Search over 10 crystals of space group R-3 for a band gap of 5.0 eV, within 0.2 eV. Method: PBEsol. Program: VASP. One candidate per run. Known formation energy, taken from earlier calculations, per candidate:

| candidate | formation energy (eV/atom) |
|---|---|
| AlGaB2O6 | -2.529 |
| Sr2ScTaO6 | -3.316 |
| MgHfB2O6 | -2.940 |
| Ti3CN | -1.198 |
| RbSn2Sb3O12 | -1.421 |
| Li8PbO6 | -1.769 |
| TaNb6N7 | -1.207 |
| ScAgGe2O6 | -1.856 |
| GaBiO3 | -1.559 |
| W3SnO8 | -1.745 |

For crystals of space group R-3, earlier results indicate that the band gap is mostly smaller where the formation energy is higher. The search uses this to decide which candidate to try. The first candidate is ScAgGe2O6. Its band gap is 1.8 eV. Below the target. A lower formation energy is needed, so MgHfB2O6 comes next, with -2.940 eV/atom. Its result is 4.9 eV. That matches 5.0 eV. Search done after two runs.